Screening crystals of space group I4/mmm that contain oxygen for a specified minimum direct gap

The aim here is to identify, among 9 crystals of space group I4/mmm that contain oxygen, a crystal whose minimum direct gap equals 1.36 eV within 0.20 eV. Candidates are calculated one after another with HSE06 in VASP 6.6.1.

The candidates, together with their volumes per atom from earlier calculations, are listed below.

| candidate | volume per atom (Å³) |
|---|---|
| Rb2Li2Br2O | 24.6 |
| Bi2TeO2 | 20.0 |
| Ca2ZrO4 | 14.4 |
| Ca2SiO4 | 10.6 |
| Ca2GeO4 | 11.7 |
| Ca2SnO4 | 13.7 |
| BaO2 | 16.5 |
| Cs2Rb2Br2O | 41.7 |
| Ca2PbO4 | 15.0 |

The choice is guided by a trend in earlier results for crystals of space group I4/mmm that contain oxygen: those with a larger volume per atom mostly show a smaller minimum direct gap.

1. For Ca2PbO4, the first candidate, the calculation yields 3.39 eV.
2. Since the value exceeds the target, the next candidate should have a larger volume per atom. The choice falls on Rb2Li2Br2O (24.6 Å³), which gives 3.37 eV.
3. To lower the result, the search moves to a larger volume per atom, selecting Cs2Rb2Br2O (41.7 Å³). The value obtained is 1.49 eV.

This crystal is therefore the one sought, and the search ends.